On the Debye temperature of crystals of space group I-4m2 and the search for a target value

The aim is to find, among 9 crystals of space group I-4m2, a crystal whose Debye temperature equals 355 K to within 5 K. Candidates are evaluated successively by EAM calculations with LAMMPS. For every candidate, the mean atomic mass is available beforehand and is summarized in the table.

| candidate | mean atomic mass (u) |
|---|---|
| FeCo2Ni | 58 |
| FeCoNi2 | 58 |
| AlCu2Pt | 87 |
| CoNi2Pd | 71 |
| CoNi2Cu | 60 |
| AlCuPt2 | 120 |
| FeCoPt2 | 126 |
| Ni2PdPt | 105 |
| CoNiCu2 | 61 |

As earlier results for crystals of space group I-4m2 show, candidates whose mean atomic mass is higher usually have a Debye temperature that is lower. The search is steered by this trend. For the first candidate, FeCoNi2, the calculation yields 404 K. The value lies above the target. The next candidate, CoNi2Pd, has a higher mean atomic mass of 71 u and gives 353 K. This crystal is therefore the one sought, and the search ends after two runs.